At what thickness of a film with (100) faces does Cs2PdI6 (I4/mmm) reach a band gap of 1.058 eV, within 0.020 eV? I addressed this with a series of r2SCAN calculations in GPAW 26.7.0. Calculations can be carried out only at the following settings: 4.6, 9.2, 13.8 and 18.5 Å.

I started the search at 18.5 Å, which gave 0.687 eV. My first run, at an end of the range of settings, fell short of the target. With every remaining setting on one side of it, I continued with 13.8 Å and obtained 0.712 eV. I continued in the same direction to 9.2 Å, as the last step had not gone far enough. This yielded 1.052 eV. This lies within the tolerance around the target of 1.058 eV, so I ended the search after three runs.

All runs described above are collected below in the order in which they were made.

```
thickness (Å)  band gap (eV)
18.5                   0.687
13.8                   0.712
9.2                    1.052
```